Here we're looking for the biaxial strain in the (100) plane that gives La2Pd3Pt3 (P-4m2) a strain normal to the plane of -1.2 %, within 0.2 %. The calculations are done with PBEsol in CP2K. Keep in mind that the choices are -2, -1, +1 and +2 %. We can't do a run at any other setting.

We start at -2 % and get 2.4 %. The value so far is too high, and we know that a crystal that is stretched in a plane usually gets thinner across it. That points us to +1 %, which gives -1.2 %. This is close enough to -1.2 %, within the tolerance, so the search is done after two runs.